Target: an elastic constant C44 of 4.85 GPa, within 0.70 GPa, among 8 crystals of space group P4mm. Candidates are calculated one at a time with PBE+D3(BJ) in VASP. For each candidate, the formation energy is already available from earlier calculations. Values are listed below.

```
candidate  formation energy (eV/atom)
LuScBr2O2                      -2.997
Cu2ICl                         -0.311
Ca2H2BrCl                      -1.579
MgPbO2                         -1.688
LuScI2O2                       -2.831
TlSbO2                         -1.066
Fe2PBr                         -0.074
Bi2IBrO2                       -1.251
```

Guide for the choice: in earlier results on crystals of space group P4mm, those with a higher formation energy mostly had a higher elastic constant C44. First candidate: Fe2PBr. Its elastic constant C44 is 16.72 GPa. A candidate with a lower formation energy should bring the value down. The next one is Ca2H2BrCl, whose formation energy is -1.579 eV/atom, and it gives 30.57 GPa. The value for Ca2H2BrCl departs from the target, against expectation from formation energy. Other factors matter. The search continues. A candidate with a lower formation energy should bring the value down. The next one is LuScBr2O2, whose formation energy is -2.997 eV/atom, and it gives 5.02 GPa. With a target of 4.85 GPa, this crystal meets the criterion, and no further crystals are needed.